**Finding a crystal with a wanted Debye temperature among crystals of space group Cm**

Which of the 11 crystals of space group Cm reaches a Debye temperature of 206.6 K, within 8.0 K? We answer this by calculating candidates one at a time with PBEsol in the unnamed code. We start from the mean nearest-neighbour distance of each candidate, which earlier calculations provide:

```
candidate     mean nearest-neighbour distance (Å)
ScInN2                                       2.11
Cd6SeS5                                      2.53
ZnAlCuSe3                                    2.39
Ga3BAs3N                                     2.03
AlGaIn2Sb3As                                 2.60
CaCu2SiSeS3                                  2.26
Zn2CdTe2Se                                   2.54
AlGa3Bi2As2                                  2.53
Al7AsP6                                      2.37
Sc3GaP4                                      2.46
ZnCdTe2                                      2.67
```

Within crystals of space group Cm, earlier results link a larger mean nearest-neighbour distance to a lower Debye temperature in most cases. This relation shapes the choice of candidates.

The first candidate is ZnAlCuSe3, and its Debye temperature comes out as 286.5 K.

That is too high, so the next candidate should have a larger mean nearest-neighbour distance. We chose Zn2CdTe2Se, whose mean nearest-neighbour distance is 2.54 Å, and it gives 209.9 K.

This crystal is the one we were looking for, so the search stops here.